**Finding the thickness of a film with (10-10) faces at which InP (wurtzite) reached a chosen ionisation energy**

I wanted to know at which thickness of a film with (10-10) faces the ionisation energy of InP (wurtzite) would come to 5.30 eV, within 0.01 eV. This was worked out with PBEsol calculations in VASP 6.6.1. Runs were possible only at the settings 3.6, 7.2, 10.8 and 14.4 Å, so the calculations were limited to these values.

The first run, at 7.2 Å, gave 5.20 eV.

The value was below the target. Since one run could not show the direction, a second run was made at 3.6 Å, which gave 5.30 eV.

This was within the tolerance of the target, so the search ended.